Finding the biaxial strain in the (001) plane at which the in-plane stress of VRuO4 (Cmmm) is 4.240 GPa, within 0.400 GPa, took several PBEsol+U calculations in VASP, which I describe below. The settings open to us are -1, -0.5, +0.5 and +1 %, and no other values can be run.

At -0.5 %, the first calculation came out at -1.914 GPa. The value so far was too low, and since more stretching needs more tensile stress, the next setting had to lie on the side that corrects this. I chose +1 %, which gave 4.356 GPa. Since this lies within the tolerance, the search was complete after two runs.